## Picking a crystal from crystals of space group P6_3/mmc that contain nitrogen to match a set formation energy

I want to find, among 13 crystals of space group P6_3/mmc that contain nitrogen, one with a formation energy of -2.15 eV/atom within 0.03 eV/atom. Each candidate is calculated separately with LDA in VASP. I use the known mean atomic mass of the candidates, given in the following table.

```
candidate  mean atomic mass (u)
Ti2AlN                       34
ScN                          29
CrN                          33
NbN                          53
Hf2AlN                       99
NbMoN2                       54
Ti2SiN                       34
Nb2AlN                       57
BN                           12
WMoN2                        77
Ti2GaN                       45
MnMoN2                       45
MoN                          55
```

Among crystals of space group P6_3/mmc that contain nitrogen, a higher mean atomic mass has mostly gone with a higher formation energy in earlier results, and this guides my choice. First I calculate Ti2SiN: -1.51 eV/atom. The result is above the target. Next I try ScN, whose mean atomic mass is lower (29 u), and obtain -2.17 eV/atom. With this I have found the crystal for the target of -2.15 eV/atom after two runs.